**Finding the thickness of a film with (110) faces that gives InAs (zinc blende) a wanted mean nearest-neighbour distance**

I ask at which thickness of a film with (110) faces the mean nearest-neighbour distance of InAs (zinc blende) reaches 2.657 Å, within 0.001 Å, and answer it with MACE-MPA-0 calculations in MACE 0.3.16. I can only run calculations at the following settings: 6.6, 8.8, 10.9 and 13.1 Å.

The first run, at 6.6 Å, gives 2.645 Å. I began at an extreme setting, and the value came out too low. That leaves the settings on a single side, and of these I take 8.8 Å next. The result is 2.651 Å. That moved toward the target without reaching it. I continue in the same direction to 13.1 Å and get 2.657 Å. The result falls inside the tolerance, and I stop the search at this point.

Below, in order of execution, are all the runs covered in this entry.

| thickness (Å) | mean nearest-neighbour distance (Å) |
|---|---|
| 6.6 | 2.645 |
| 8.8 | 2.651 |
| 13.1 | 2.657 |